Biaxial strain in the (0001) plane as a route to a target strain normal to the plane in CuSn (NiAs type)

The aim is to find the biaxial strain in the (0001) plane at which CuSn (NiAs type) has a strain normal to the plane of 0.70 %, within 0.10 %. Each run is a PBE+D3(BJ)+SOC calculation in VASP. A run can be set up at -2.4, -1.2, +1.2 and +2.4 %, but not at any other setting.

The first setting is -2.4 %, and it gives 1.73 %. The current result is too high, and a crystal that is stretched in a plane usually gets thinner across it. The search therefore continues with -1.2 %, which gives 0.73 %. This result is close enough to the target, so no further run is needed.